# Setting the lattice parameter a of MgSn5O6 (P4mm) by variation of pressure

This entry records a search for the pressure at which MgSn5O6 (P4mm) has a lattice parameter a of 3.72 Å, to within 0.01 Å. All runs use PET-MAD-S 1.6+D3(BJ) in UPET 0.3.1. It should be recorded that runs were possible at 0, 2, 4, 6 and 8 GPa and at no other settings.

At 0 GPa, the result was 3.81 Å.

The present result is too high, and because pressure usually shortens the lattice parameters, the appropriate side of the range is clear. The next run, at 2 GPa, returned 3.78 Å.

The last two results, joined by a straight line, indicate roughly 6.0 GPa. At 6 GPa, the closest setting, the result was 3.74 Å.

A linear estimate from the last two results places the target near 8.0 GPa. The run at 8 GPa, the closest setting available, gave 3.72 Å.

The target is thus met within the tolerance, and the search concludes.